## Which of the crystals that contain lanthanum had the formation energy we wanted

Among 13 crystals that contain lanthanum, we looked for a crystal whose formation energy came to −2.4465 eV/atom, to within 0.1000 eV/atom, running PBEsol in VASP 6.6.1 for one candidate at a time.

The table below gave the mean nearest-neighbour distance for every candidate, taken from earlier calculations.

| candidate | structure | mean nearest-neighbour distance (Å) |
|---|---|---|
| LaTaO4 | P2/c | 2.01 |
| La4MgP4O | P-43m | 2.40 |
| La2Mg3Cd5 | Amm2 | 2.89 |
| La2Al2InSb | Imm2 | 2.85 |
| La3YS4 | Pm-3m | 2.86 |
| LaYTi2S6 | Fm-3m | 2.51 |
| LaYIn2O6 | P3m1 | 2.26 |
| LaSi2 | I4/mmm | 2.47 |
| LaSc2BiO6 | Pmm2 | 2.07 |
| La2NbCoS6 | P4/mmm | 2.43 |
| LaSc3As4 | Pm-3m | 2.82 |
| LaTi2RuO6 | Cm | 2.00 |
| BaLa2FeO6 | R-3 | 2.07 |

Earlier results for crystals that contain lanthanum showed that those with a larger mean nearest-neighbour distance mostly had a higher formation energy. We used that to guide the choice.

We picked LaSc3As4 to start with, and it came out at −1.3055 eV/atom.

The value was too high. Next came La2NbCoS6, a crystal with a smaller mean nearest-neighbour distance (2.43 Å), and it gave −1.2697 eV/atom.

For La2NbCoS6 the value went the wrong way, which showed that mean nearest-neighbour distance did not tell the whole story. The search continued. With the result above the target, we chose LaSc2BiO6, which had a smaller mean nearest-neighbour distance at 2.07 Å, and got −2.9753 eV/atom.

The linear estimate from the last two results gave a mean nearest-neighbour distance of about 2.18 Å for the target. Nearest among the rest was LaYIn2O6, at 2.26 Å, with a result of −2.5086 eV/atom.

That matched the target of −2.4465 eV/atom, and the search ended after four runs.